At which pressure does the volume per atom of Ba3Zr2Te3S4 (I4mm) reach 32.297 Å³, within 0.200 Å³? We answer this with calculations using PBE in VASP. One practical point before we go on: calculations can be done only at 0, 2, 4 and 6 GPa.

We start at 6 GPa and get 28.649 Å³.

The current result is too low. We can use what we know, namely that pressure lowers the volume per atom, to pick 2 GPa as the next setting. It gives 30.794 Å³.

A linear estimate based on the last two runs points to about −0.8 GPa. At 0 GPa, the nearest available setting, the result is 32.351 Å³.

This result is within the tolerance, and we are done after three runs.

For an overview, the following table collects all the runs in the order they were carried out.

```
pressure (GPa),volume per atom (Å³)
6,28.649
2,30.794
0,32.351
```